The aim of this part was to find the pressure at which the lattice parameter c of Sc2AlInN4 (Cm) reached 5.4101 Å, within 0.0050 Å. To answer this, calculations were run with PET-OMat-S in UPET. For this question, the available settings were 0, 2.5, 5 and 10 GPa, and each run used one of these values.

The first setting tried was 0 GPa, and the result was 5.4587 Å. At this point the value was too high. From physics, pressure usually shortens the lattice parameters. Following this, 5 GPa was run next and gave 5.4112 Å. As this was close enough to 5.4101 Å, the search was finished.